### Volume per atom of Mo2Sn3S10 (C2/m) as a function of strain along [010] under uniaxial stress, and where it meets the target

Using rev-vdW-DF2 in Quantum ESPRESSO, I looked for the strain along [010] under uniaxial stress that brings the volume per atom of Mo2Sn3S10 (C2/m) to 21.27 Å³, to within 0.01 Å³. Keep in mind that we can run it at -2.4, -1.2, 0, +1.2 and +2.4 %, and at no other setting.

The first setting tried was +1.2 %, and it gave 21.19 Å³. The value so far is too low. Since stretching a crystal usually gives it more volume, the next setting belongs on the side that corrects this, so I tried +2.4 %, which gives 21.27 Å³. This result is close enough to 21.27 Å³, so no further runs are needed. The search took two runs in total.